Screening crystals that contain niobium for a chosen formation energy

Of 15 crystals that contain niobium, one was sought with a formation energy of -2.570 eV/atom, within 0.100 eV/atom. The formation energy was calculated candidate by candidate, using MACE-MPA-0 in MACE 0.3.16.

The table below records the mean nearest-neighbour distance of the candidates, taken from earlier calculations.

| candidate | structure | mean nearest-neighbour distance (Å) |
|---|---|---|
| Ta3Nb2N5 | Cm | 2.2180 |
| HfNbO4 | Cmmm | 2.0862 |
| Zr3Nb2Cr3N8 | Pm | 2.1393 |
| TaNb2C3 | P-3m1 | 2.2364 |
| Nb2Cr2CN | P4mm | 2.0304 |
| Sc2TaNbO8 | C2 | 1.9533 |
| ZrHfNb2O8 | P422 | 2.0283 |
| Ti2NbO6 | P-3m1 | 2.0926 |
| ZrNb2Mo3C6 | P2/m | 2.2146 |
| TiNb2Co8Mo | P-4m2 | 2.4915 |
| NaLiNb2S6 | R32 | 2.4762 |
| HfNbSi2O8 | P-4m2 | 1.8709 |
| ScNbO4 | I4_1/a | 1.9558 |
| NbReB | Fmmm | 2.3918 |
| ZrHf2Nb2N5 | R-3m | 2.2366 |

The next candidate was chosen using earlier results for crystals that contain niobium, in which a larger mean nearest-neighbour distance mostly came with a higher formation energy.

The search began with ZrNb2Mo3C6. Result: -0.255 eV/atom. Result too high. Moved to a smaller mean nearest-neighbour distance with HfNbSi2O8 (1.8709 Å): -2.574 eV/atom. That matched the target of -2.570 eV/atom within the tolerance, and the search among crystals stopped here.